Finding a chosen surface energy among films with (11-20) faces that contain ruthenium

The aim is to find, among 12 films with (11-20) faces that contain ruthenium, a crystal whose surface energy is 2.28 J/m², to within 0.07 J/m². Candidates are calculated one after the other using MACE-MPA-0 in MACE 0.3.16.

The mean nearest-neighbour distance of each candidate comes from earlier calculations and is collected in the following table.

| candidate | crystal structure | film | mean nearest-neighbour distance (Å) |
|---|---|---|---|
| CoNiRu(11-20) | P3m1 | 3.9 Å | 2.4013 |
| NiRu(11-20) | R-3m | 3.9 Å | 2.4573 |
| IrRu(11-20) | WC type | 8.2 Å | 2.6271 |
| ZrRuN2(11-20) | R-3m | 6.6 Å | 2.0655 |
| RuBiO3(11-20) | R3c | 8.7 Å | 2.0691 |
| NiRu2(11-20) | P-3m1 | 3.9 Å | 2.4863 |
| BaRu2O6(11-20) | P-31m | 7.9 Å | 1.9576 |
| RhRu(11-20) | R-3m | 4.0 Å | 2.5752 |
| Al4CuRu(11-20) | R-3m | 4.1 Å | 2.4808 |
| TaRu(11-20) | R-3m | 8.7 Å | 2.6312 |
| NiRuSi4(11-20) | R-3m | 7.7 Å | 2.3438 |
| PdRuSi4(11-20) | R-3m | 6.1 Å | 2.4340 |

Among films with (11-20) faces that contain ruthenium, a larger mean nearest-neighbour distance has mostly gone with a higher surface energy in earlier results. That is a useful guide for picking the next candidate.

The search starts with BaRu2O6(11-20), which gives 0.57 J/m². The value falls short, so the search turns to PdRuSi4(11-20), whose mean nearest-neighbour distance is larger at 2.4340 Å. Its result is 1.12 J/m². That is too low, so the next candidate has a larger mean nearest-neighbour distance: TaRu(11-20), with 2.6312 Å. It gives 2.28 J/m². This is the crystal that was being looked for, so the search ends here.